This search targets a volume per atom of 11.1 Å³, within 0.3 Å³, among 12 crystals of space group P4/mmm. Each candidate is calculated separately with CHGNet 0.3.0 in the chgnet package.

The mean atomic mass of each candidate is already known and listed below.

```
candidate   mean atomic mass (u)
TaAu                       189.0
V2BC                        31.2
BaCaZr2O6                   45.6
Ga2CoNi                     64.3
NiSi                        43.4
CaCoCO2                     28.6
TiRh2W                     109.4
Cs2LiLaCl6                  62.4
TiSnPb2O6                   67.7
La2AlBiO6                   61.0
MnCuO2                      37.6
V2ZnAl                      48.6
```

Guided by earlier results for crystals of space group P4/mmm, in which the volume per atom is mostly larger where the mean atomic mass is higher, the search proceeds accordingly.

The search begins with TiSnPb2O6. Its calculated volume per atom is 13.4 Å³. This is too high, so a crystal with a lower mean atomic mass follows: V2ZnAl, with 48.6 u. It gives 14.1 Å³. The result for V2ZnAl moved away from the target, against the rule of thumb, so mean atomic mass does not account for everything. Since the value lies above the target, we choose V2BC, a crystal with a lower mean atomic mass (31.2 u). It returns 9.4 Å³. The last two results, joined by a straight line, point to a mean atomic mass of roughly 37.5 u. MnCuO2, with 37.6 u, is nearest among those left and returns 10.5 Å³. This is too low, so a crystal with a higher mean atomic mass follows: NiSi, with 43.4 u. It gives 11.1 Å³. NiSi meets the target with 11.1 Å³, after five runs.